The aim was to find, among 13 films that contain oxygen, one whose ionisation energy is 6.5 eV to within 0.1 eV. I used r2SCAN in VASP and calculated one candidate at a time.

I start from the band gaps obtained in earlier calculations, which the table below gives for each candidate.

```
candidate,crystal structure,film,band gap (eV)
Ba2YNbO6(110),Fm-3m,9.0 Å,2.7
Sr2TaGaO6(100),I4/m,8.3 Å,3.5
MgZnO2(010),Pmc2_1,22.4 Å,2.1
MgTiO3(001),C2/m,19.1 Å,3.3
MgSiO3(11-20),R3c,4.8 Å,4.1
CaSO4(100),Cmcm,7.0 Å,6.5
KLaTiO4(100),P4/nmm,9.5 Å,3.0
La2O3(0001),P-3m1,12.1 Å,4.5
TiZnO3(0001),R-3,4.6 Å,3.3
Bi2TeO2(101),I4/mmm,3.8 Å,1.1
Cd2Ag3BiO6(010),C2/m,5.1 Å,0.4
AlInCu2O4(10-10),P-3m1,8.0 Å,0.7
ScTaO4(010),P-1,10.2 Å,2.9
```

I relied on a trend seen in earlier results for films that contain oxygen: where the band gap is larger, the ionisation energy is mostly higher as well. For the first candidate, TiZnO3(0001), the ionisation energy is 6.2 eV. The result lies below the target, so the next candidate was Sr2TaGaO6(100), with a larger band gap of 3.5 eV. Its result is 6.0 eV. Against the rule of thumb, Sr2TaGaO6(100) took the result further from the target. The band gap alone does not decide the outcome, and the search goes on. Since the result is too low, the next candidate has a larger band gap. I chose MgSiO3(11-20) (4.1 eV), which gives 6.5 eV. This is the crystal sought, with a value that matches 6.5 eV within the tolerance.